The goal is a basal-plane Drude plasma energy of 4.289 eV, to within 0.200 eV, among 11 crystals of space group I-4m2. Candidates are calculated one after another with PBEsol in Quantum ESPRESSO.

Previous calculations provide the volume per atom for each candidate, shown in the table.

<table>
<tr><th>candidate</th><th>volume per atom (Å³)</th></tr>
<tr><td>TiSiC</td><td>11.54</td></tr>
<tr><td>AlCuRu2</td><td>12.97</td></tr>
<tr><td>AlCuAu2</td><td>14.87</td></tr>
<tr><td>WMoC</td><td>12.12</td></tr>
<tr><td>PdSiGe</td><td>16.84</td></tr>
<tr><td>TiMoC</td><td>12.62</td></tr>
<tr><td>AlCuPt2</td><td>13.83</td></tr>
<tr><td>TiWC</td><td>12.63</td></tr>
<tr><td>VMoC</td><td>11.58</td></tr>
<tr><td>AlCuAg2</td><td>14.80</td></tr>
<tr><td>PdPtGe</td><td>16.22</td></tr>
</table>

The volume per atom serves as a guide here, since earlier results for crystals of space group I-4m2 show that a larger volume per atom mostly comes with a higher basal-plane Drude plasma energy. The first candidate is AlCuPt2, with a basal-plane Drude plasma energy of 4.797 eV. Too high, so next comes a crystal with a smaller volume per atom: AlCuRu2, at 12.97 Å³. It gives 4.274 eV. This is the crystal that was looked for. Total: two runs.